The aim was to identify the strain along [1-100] under uniaxial stress at which Li3N (P6_3/mmc) has a transverse strain of -0.33 %, within 0.07 %. To this end, PBEsol calculations were carried out with VASP. Runs can be performed only at the settings -3, -1.5, +1.5 and +3 %, and no intermediate values are accessible.

A value of 0.33 % resulted from the initial run at -1.5 %. The value obtained so far was too high. Since a crystal that is stretched in one direction usually shrinks across it, the search moved to +3 %, which gave -0.69 %. A linear estimate based on the last two results places the target near +1.4 %. The closest available setting is +1.5 %, at which -0.34 % was obtained. Agreement within the tolerance was thereby reached after three runs, and the search was ended.